Searching crystals of space group P3m1 that contain silicon for a desired mean nearest-neighbour distance

Among 15 crystals of space group P3m1 that contain silicon, we look for one with a mean nearest-neighbour distance of 2.318 Å, within 0.040 Å, calculating the mean nearest-neighbour distance with r2SCAN in VASP 6.6.1 for one candidate at a time. The mean atomic mass of each candidate is already available, as the following table shows.

| candidate | mean atomic mass (u) |
|---|---|
| Ni2Ir3RuSi3 | 97.71 |
| Si2GeSnO8 | 31.29 |
| Si3Ge5 | 55.93 |
| SiGe2C | 46.34 |
| SiGe4Sn8Pb3 | 118.12 |
| Si3Ge3PbC | 65.17 |
| Ca3SiSe | 45.46 |
| SiSn2C5 | 40.70 |
| SiGe3Sn4 | 90.10 |
| CoNi2W2Si4 | 72.93 |
| Ti2Si3C5 | 24.00 |
| WSiN2 | 59.98 |
| SiGe | 50.36 |
| TaNb3Si2C6 | 48.99 |
| SiSn3O8 | 42.68 |

In earlier results for crystals of space group P3m1 that contain silicon, candidates with a higher mean atomic mass mostly also had a larger mean nearest-neighbour distance, so we let the mean atomic mass steer the search.

The first candidate is SiSn2C5, with a mean nearest-neighbour distance of 1.780 Å. The result falls short of the target, which points to a higher mean atomic mass. We therefore take CoNi2W2Si4 (72.93 u) and obtain 2.336 Å. That result lies within the tolerance, which makes this crystal the one sought. The search took two runs in total.